We want to find the biaxial strain in the (110) plane at which CrAl2Fe (P4/mmm) has a volume per atom of 12.26 Å³, give or take 0.03 Å³. To find it, we run LDA calculations in VASP. The available settings are limited to 0, +1, +2 and +3 %.

The first run, at +2 %, gives 12.46 Å³. Our current value is too high, and stretching a crystal usually gives it more volume. The search therefore moves to +1 %, which gives 12.28 Å³. This lies within the tolerance around the target of 12.26 Å³, and the search stops after two runs.